For GaCuO2 (R-3m), the biaxial strain in the (0001) plane is to be found at which the maximum zone-centre phonon frequency without LO shift equals 698.99 cm⁻¹ to within 1.00 cm⁻¹. The question is answered by calculations with PBEsol, using VASP. No settings other than -1.2, 0, +1.2 and +2.4 % were considered in the calculations.

At 0 %, the first run yields 704.88 cm⁻¹. This is too high, and the direction cannot be told from one run, so a second run is made at -1.2 %, giving 711.38 cm⁻¹. A linear estimate through the last two results gives about +1.1 %. The closest available setting, +1.2 %, is used next and yields 698.49 cm⁻¹. This value lies within the tolerance, so the search was concluded after three runs.